**Search over biaxial strain in the (0001) plane for a set mean nearest-neighbour distance of Si5C (P-6m2)**

The question is which biaxial strain in the (0001) plane brings the mean nearest-neighbour distance of Si5C (P-6m2) to 2.129 Å, within 0.001 Å. Calculations with PBEsol in VASP 6.6.1 answer it. The available settings are -0.5, 0, +0.5 and +1 %. No others can be run.

Starting at 0 % yields 2.125 Å.
The value so far is too low. It is known that stretching a crystal usually moves its atoms apart. This points to +0.5 %. The run there gave 2.129 Å.
The value falls inside the tolerance. The search took two runs in all.